The search determines the pressure at which the lattice parameter a of AlPO4 (P3_121) reaches 4.727 Å to within 0.030 Å, using PBEsol calculations in VASP. Values exist only at 0, 5, 10 and 15 GPa, with no intermediate settings.

Run one, at 0 GPa, gives 4.987 Å.
The value so far is too high. Since pressure usually shortens the lattice parameters, the next run uses 5 GPa, which gives 4.736 Å.
The target of 4.727 Å is thus met within the tolerance.